Which of 10 films with (11-20) faces attains an ionisation energy of 6.753 eV, within a tolerance of 0.090 eV? Candidates are calculated in turn, at the PBE+D3 level in VASP. All structures had been relaxed beforehand at the PBEsol level. Previous calculations provide the band gap for all of the candidates. These values are given below.

<table>
<tr><th>candidate</th><th>crystal structure</th><th>film</th><th>band gap (eV)</th></tr>
<tr><td>SrClF(11-20)</td><td>P6_3/mmc</td><td>8.2 Å</td><td>5.3</td></tr>
<tr><td>SiGe2Sn(11-20)</td><td>R3m</td><td>8.2 Å, H-capped</td><td>1.0</td></tr>
<tr><td>CaSb2O6(11-20)</td><td>P-31m</td><td>5.3 Å</td><td>1.9</td></tr>
<tr><td>ZnSnTeC(11-20)</td><td>R3m</td><td>7.6 Å</td><td>0.5</td></tr>
<tr><td>Al3As2P(11-20)</td><td>P3m1</td><td>5.9 Å</td><td>0.3</td></tr>
<tr><td>MgSiN2(11-20)</td><td>R3m</td><td>9.2 Å</td><td>1.6</td></tr>
<tr><td>Zn2CdTe2Se(11-20)</td><td>P3m1</td><td>8.5 Å</td><td>1.7</td></tr>
<tr><td>AlBP2(11-20)</td><td>R3m</td><td>8.8 Å</td><td>0.4</td></tr>
<tr><td>Li3N(11-20)</td><td>P6/mmm</td><td>12.6 Å</td><td>0.7</td></tr>
<tr><td>AlN(11-20)</td><td>wurtzite</td><td>9.3 Å</td><td>3.0</td></tr>
</table>

Which candidate to try is decided with reference to films with (11-20) faces, for which earlier work shows that a larger band gap is mostly accompanied by a higher ionisation energy.

For AlBP2(11-20), the first crystal calculated, the ionisation energy is 5.079 eV.

As the result falls short of the target, the next candidate should have a larger band gap. AlN(11-20), with 3.0 eV, yields 5.840 eV.

Being too low, the result points towards a larger band gap. The choice falls on SrClF(11-20) (5.3 eV), which gives 6.750 eV.

This is the crystal that was looked for, and no further candidates need be examined.